We look for the biaxial strain in the (0001) plane that gives Li2MgGe2Sn (R3m) a density of 3.94 g/cm³, within 0.01 g/cm³. Each run is a PBE calculation in VASP. Runs were possible at a fixed set of settings only. These were -0.8, 0, +0.8 and +1.6 %.

A first calculation at +0.8 % gives 3.84 g/cm³. The search tries 0 % next and gets 3.89 g/cm³. The reason for this choice is simple. The value was too low, and stretching a crystal usually lowers its density. Draw a straight line through the last two points. It reaches the target near -0.80 %. At -0.8 %, the nearest option, the result is 3.94 g/cm³. The target is reached, and the search ends after three runs.

For reference, the table shows each run from the search above, in the order they were made.

```
strain (%),density (g/cm³)
0.8,3.84
0,3.89
-0.8,3.94
```